# NiIrRu2 (P2/m): the pressure required for a prescribed Fermi velocity

For NiIrRu2 (P2/m), we searched for the pressure yielding a Fermi velocity of 3.96 ×10⁵ m/s within 0.01 ×10⁵ m/s, with each run calculated at the LDA level in SIESTA. Runs can be carried out only at 0, 5, 10 and 20 GPa, with no intermediate settings.

We began at 5 GPa, which yields 4.04 ×10⁵ m/s.

With the value above the target and only one point available, we added a run at 0 GPa, which yields 3.96 ×10⁵ m/s.

The result lies close enough to 3.96 ×10⁵ m/s to fall within the tolerance, and no further runs are needed.